## A search of crystals of four elements for a specified mean nearest-neighbour distance

Using PET-OMAD-S in UPET, we compute the mean nearest-neighbour distance of 10 crystals of four elements one by one until a candidate reaches 2.48 Å within 0.03 Å. All candidates come with a known mean atomic mass, given in the following table.

\begin{tabular}{lr}
\hline
candidate & mean atomic mass (u) \\
\hline
TaWSi2C4 (P3m1) & 58.6 \\
Ga2In2Sb3P (Cmm2) & 95.7 \\
Ag2SnPbTe4 (I-4) & 131.5 \\
In2BAsP2 (I-4m2) & 62.9 \\
AlGaInAs3 (Fdd2) & 72.7 \\
Sc3Ga3WO12 (R3) & 37.9 \\
Zn2SiGeN4 (P2\_1) & 35.9 \\
ZnCuW2O8 (P2) & 52.0 \\
Si2Ge4Sn3C (Imm2) & 71.5 \\
HfTi2NbN4 (P-6m2) & 52.9 \\
\hline
\end{tabular}

For crystals of four elements, a higher mean atomic mass mostly goes with a larger mean nearest-neighbour distance in earlier results. We use this trend to choose the next candidate.

For In2BAsP2, the first candidate, the calculation gives 2.33 Å.

The result lies below the target, which points to Si2Ge4Sn3C with its higher mean atomic mass of 71.5 u. It yields 2.29 Å.

Against expectation, the result for Si2Ge4Sn3C is further from the target, so the mean atomic mass gives only partial guidance. We keep searching. A higher mean atomic mass should raise the result, so we calculate AlGaInAs3, with 72.7 u, and find 2.48 Å.

This makes it the crystal sought, and the search stops here.